Biaxial strain in the (001) plane as a means of setting the mean nearest-neighbour distance of B2PN (P-4m2)

This page records a search for the biaxial strain in the (001) plane that brings the mean nearest-neighbour distance of B2PN (P-4m2) to 1.7690 Å (tolerance 0.0010 Å), using PET-OMat-S as implemented in UPET 0.3.1. The setting may take the values 0, +0.8, +1.6 and +2.4 % and no others.

A first calculation at +0.8 % gives a value of 1.7503 Å. The result up to this point is too low. Given that stretching a crystal usually moves its atoms apart, the setting +2.4 % is taken next, and it gives 1.7684 Å. The tolerance is satisfied with this run, which concludes the search after two runs.